# Selecting from crystals that contain titanium by their Debye temperatures

This section searches 12 crystals that contain titanium for one with a Debye temperature of 854.44 K, to within 9.00 K. Candidates are calculated one at a time with rigid-ion Morse in LAMMPS 22 Jul 2025.

Earlier calculations provide the volume per atom of each candidate, and the table below summarises them.

| candidate | volume per atom (Å³) |
|---|---|
| Ba3Ti2SnO9 (P4/mmm) | 13.239 |
| Zr2TiSiO8 (I-4) | 10.474 |
| Ti2SiGeO8 (Immm) | 9.657 |
| TiSiO4 (Fmmm) | 20.762 |
| Ba4TiSn3O12 (Im-3m) | 13.725 |
| Sr2TiSnO6 (Fm-3m) | 12.735 |
| BaSrZrTiO6 (P4_2/mmc) | 13.425 |
| Mg4TiSiO8 (P3m1) | 11.311 |
| Zr2TiSiO8 (I-4m2) | 11.639 |
| Ti2SiSnO8 (Pmmm) | 10.317 |
| Mg2Ti3SnO10 (Cm) | 11.967 |
| SrTiFe2O6 (R3) | 11.390 |

For crystals that contain titanium, it is known from earlier results that the volume per atom and the Debye temperature mostly move in opposite directions: those with a larger volume per atom tend to have a lower Debye temperature. This served as a guide in choosing.

The first candidate is Zr2TiSiO8 (I-4m2), and its Debye temperature comes out as 627.69 K. With the result too low, Ti2SiGeO8 is chosen next for its smaller volume per atom of 9.657 Å³. It gives 853.19 K. This crystal is therefore the one that was sought, found after two runs.